I looked for the biaxial strain in the (001) plane at which Cd5Se2S3 (Cm) has a mean nearest-neighbour distance of 2.5308 Å, within 0.0020 Å. The runs used PET-OMAD-S in UPET 0.3.1. The calculations can only be done at -3, -1.5, 0, +1.5 and +3 %, so those are the values to pick from.

I began with a run at 0 %. It came out at 2.5445 Å.
The value so far is too high. We know that stretching a crystal usually moves its atoms apart. So I tried -1.5 % next. It gives 2.5360 Å.
A straight line through the two latest results hits the target near -2.4 %. The nearest setting is -3 %, and there the result was 2.5276 Å.
I could not reach 2.5308 Å. The neighbouring settings -3 % and -1.5 % bracket it, but both results are outside the tolerance. -3 % is closest, with 2.5276 Å. A straight line between them crosses the target near -2.4 %.